Task: among 12 crystals of three elements, find one with a minimum direct gap of 2.93 eV ± 0.20 eV. Candidates are calculated one by one with PBE in CP2K 2026.2. Relaxation of the structures had been done with PBEsol in advance.

Candidates and their mean atomic masses, known in advance:

```
candidate  structure  mean atomic mass (u)
Li6ICl5         Cmmm                    29
SnSeO4          Cmmm                    44
K4TeO5           P-1                    36
CsSbO2          C2/c                    72
Mg5CdO6         C2/m                    27
ZrSi3O8         Cmmm                    25
ZnGeP2         I-42d                    50
SrZrO3        I4/mcm                    45
LaTa3O9         C2/m                    64
ZnCd4Te5          Cm                   115
Zr2SiN4         Imma                    38
Y2Si2O7       P2_1/m                    31
```

Earlier results for crystals of three elements show that those with a higher mean atomic mass mostly have a smaller minimum direct gap. This trend, which holds for crystals of three elements, was used to guide the choice. First run, ZnGeP2: minimum direct gap 1.40 eV. Since the result is too low, Mg5CdO6 follows, its mean atomic mass being lower at 27 u. It gives 2.96 eV. With this result the search ends, since this crystal is the one being looked for.